For H5SeC9ClO (P-1), we look for the pressure that brings the volume per atom to 10.693 Å³, to within 0.080 Å³, using rVV10 calculations in the unnamed plane-wave code. Runs can be done only at 0, 1, 2 and 4 GPa, and at no other settings.

At 0 GPa, the first result is 11.281 Å³. The current value is too high. It is known that pressure lowers the volume per atom, so 2 GPa is the sensible next setting. It gives 10.279 Å³. Using a straight line through the two latest runs, the estimate is about 1.2 GPa. The nearest setting available is 1 GPa. Result: 10.679 Å³. This is close enough to 10.693 Å³, and the search ends.

Here are all the runs from above, in the order they were carried out.

| pressure (GPa) | volume per atom (Å³) |
|---|---|
| 0 | 11.281 |
| 2 | 10.279 |
| 1 | 10.679 |